Strain along [110] under uniaxial stress and the minimum direct gap of Ba2ScNbO6 (P4/mmm)

This search looked for the strain along [110] under uniaxial stress that brought the minimum direct gap of Ba2ScNbO6 (P4/mmm) to 0.91 eV, within 0.01 eV, using r2SCAN calculations in VASP 6.6.1. Runs were possible only at 0, +1, +2 and +3 %.

The first calculation was done at 0 % and gave 1.05 eV. Because the first run had already used an extreme setting and its value was too high, the search could only move in one direction. The next run used +1 %, which gave 1.00 eV. The straight line through the two latest points met the target at about +2.8 %. At +3 %, the nearest available setting, the result was 0.91 eV. This met the target within the tolerance. In all, three runs were made.